Finding a crystal with a target band gap among crystals of three elements

This section describes a search among 13 crystals of three elements for a band gap of 2.85 eV, within a tolerance of 0.20 eV. Each candidate was calculated in turn with WC as implemented in SIESTA 5.4.2. Before these calculations, the structures were relaxed with a different method, LDA. Before the search, the mean atomic mass of each candidate was already available. It is listed below.

```json
[
  {"candidate": "CaPbH4", "structure": "P-6m2", "mean atomic mass (u)": 42},
  {"candidate": "GaPO4", "structure": "P3_121", "mean atomic mass (u)": 27},
  {"candidate": "Ga2SbN3", "structure": "P3m1", "mean atomic mass (u)": 51},
  {"candidate": "MgGeN2", "structure": "Pna2_1", "mean atomic mass (u)": 31},
  {"candidate": "ZrHf3O8", "structure": "P-4m2", "mean atomic mass (u)": 63},
  {"candidate": "Sc2GaN3", "structure": "I4/mmm", "mean atomic mass (u)": 34},
  {"candidate": "Fe5Co3Pd2", "structure": "P4/mmm", "mean atomic mass (u)": 67},
  {"candidate": "LaTaO4", "structure": "P-4m2", "mean atomic mass (u)": 64},
  {"candidate": "Li2Si2O5", "structure": "Ccc2", "mean atomic mass (u)": 17},
  {"candidate": "Ti3NbN4", "structure": "R-3m", "mean atomic mass (u)": 37},
  {"candidate": "Y2Sc3N5", "structure": "R-3m", "mean atomic mass (u)": 38},
  {"candidate": "Mn2Fe5Co3", "structure": "P4/mmm", "mean atomic mass (u)": 57},
  {"candidate": "Li2Ge2O5", "structure": "Ccc2", "mean atomic mass (u)": 27}
]
```

Earlier results for crystals of three elements show that those with a higher mean atomic mass mostly have a smaller band gap. We use this to guide the choice of candidates.

Starting with Li2Ge2O5, we obtain a band gap of 3.51 eV. Since the result is too high, we moved to a higher mean atomic mass and calculated MgGeN2 (31 u), obtaining 2.97 eV. With this result, the crystal is identified after two runs.